Among crystals of space group P4_2/mnm that contain oxygen, a crystal with the wanted Young's modulus

This section searches 9 crystals of space group P4_2/mnm that contain oxygen for one whose Young's modulus is 364 GPa, within 10 GPa. Each candidate is calculated in turn with PET-MAD-S 1.6 in UPET. For each candidate, the mean nearest-neighbour distance is already known from earlier calculations and is given below.

| candidate | mean nearest-neighbour distance (Å) |
|---|---|
| SiO2 | 1.7589 |
| HfO2 | 2.0829 |
| ZrO2 | 2.1052 |
| CdO | 2.1604 |
| ZnO | 1.9359 |
| TiO2 | 1.9468 |
| SnO2 | 2.0591 |
| MgO | 1.9532 |
| GeO2 | 1.8767 |

Since earlier results for crystals of space group P4_2/mnm that contain oxygen show that those with a larger mean nearest-neighbour distance mostly have a lower Young's modulus, the mean nearest-neighbour distance of each candidate offered a guide to where its Young's modulus would lie.

1. Starting with HfO2, the calculation gives 281 GPa.
2. This is too low, so a crystal with a smaller mean nearest-neighbour distance is next: MgO, whose mean nearest-neighbour distance is 1.9532 Å. It gives 112 GPa.
3. For MgO, the value moved away from the target. The mean nearest-neighbour distance is evidently not the only factor, and the search continues. With the value too low, a candidate with a smaller mean nearest-neighbour distance follows. SiO2, whose mean nearest-neighbour distance is 1.7589 Å, gives 530 GPa.
4. According to a straight line through the last two results, a mean nearest-neighbour distance of about 1.8361 Å should meet the target. The closest of the remaining crystals is GeO2, with 1.8767 Å, which gives 364 GPa.

This is the crystal sought, since its result meets the target of 364 GPa.